**A target density among crystals of space group P3m1**

We search 11 crystals of space group P3m1 for a density of 4.46 g/cm³, within 0.20 g/cm³, calculating one candidate after another with r2SCAN in the unnamed plane-wave code.

For all candidates the mean atomic mass is known in advance:

```
candidate    mean atomic mass (u)
AlCuPt                      95.20
MgZnS2                      38.45
ZrCrMoN3                    46.87
MoSiC2                      37.01
Sr3ZrTiRuO9                 43.13
Al3InN4                     31.47
CuAgI2                     106.30
Al6CoNiRu                   42.29
HgCdTe2                    142.05
Hf3Nb3C4                    86.22
MgTiN2                      25.05
```

In earlier results for crystals of space group P3m1, the density was mostly higher where the mean atomic mass was higher. This tells us which candidate to try next.

The first calculation, for MgZnS2, gives a density of 3.02 g/cm³.

Since that is too low, we choose ZrCrMoN3, with a higher mean atomic mass of 46.87 u, and obtain 7.46 g/cm³.

Drawing a line through the last two points, the target sits near a mean atomic mass of 41.18 u. Al6CoNiRu comes closest with 42.29 u and gives 4.56 g/cm³.

That matches the target 4.46 g/cm³ within the tolerance, so this is the crystal we wanted.